Which of 11 crystals that contain sodium reaches a minimum direct gap of 2.036 eV, within 0.200 eV? Candidates are calculated one after another with PBE in VASP 6.6.1.

The table lists the volume per atom of every candidate, taken from earlier calculations.

| candidate | structure | volume per atom (Å³) |
|---|---|---|
| NaF | CsCl type | 11.71 |
| Na2SnI3Br3 | Fmm2 | 46.06 |
| NaAu3S2 | C2/m | 24.81 |
| Na2CdAu4S4 | Ibam | 23.24 |
| NaLaHf2O6 | Amm2 | 13.93 |
| NaF | rock salt | 12.95 |
| NaLi4F5 | R-3m | 9.23 |
| BaNa2Si4 | Ima2 | 26.51 |
| NaLiP2F12 | R-3m | 13.95 |
| Na5LiS6 | Amm2 | 21.95 |
| Na3PH6O7 | R3 | 9.39 |

For crystals that contain sodium, earlier results link a larger volume per atom to a smaller minimum direct gap in most cases. This trend guides which candidate comes next.

Candidate one, NaAu3S2, yields 1.197 eV. The result is below target. Next is Na2CdAu4S4, with a smaller volume per atom of 23.24 Å³, giving 1.898 eV. The result lies within the tolerance, so the search stops at this crystal.